I searched 10 crystals of space group Pmm2 that contain phosphorus for a maximum zone-centre phonon frequency without LO shift of 272 cm⁻¹, allowing 6 cm⁻¹ either way, calculating one candidate at a time with PBEsol in GPAW 26.7.0.

From earlier calculations I already have the volume per atom of every candidate. They are listed here:

```
candidate	volume per atom (Å³)
Al2In2Bi3P	31.215
SrPbPBr	39.994
Ca3SbP	33.670
AlTlAsP	24.730
BaPbPBr	42.753
Al8As7P	22.644
Al4SbAsP2	23.046
ScAlAsP	24.087
B4SbAsP2	13.453
Al2In2Sb3P	29.060
```

Earlier results show that, among crystals of space group Pmm2 that contain phosphorus, a larger volume per atom mostly goes with a lower maximum zone-centre phonon frequency without LO shift. This guided which candidate I tried next.

The first candidate was Al2In2Sb3P. Its maximum zone-centre phonon frequency without LO shift came out as 386 cm⁻¹. That is too high, so I moved to a crystal with a larger volume per atom: Ca3SbP, at 33.670 Å³. It gave 273 cm⁻¹. This crystal is the one I was looking for, so the search ends here.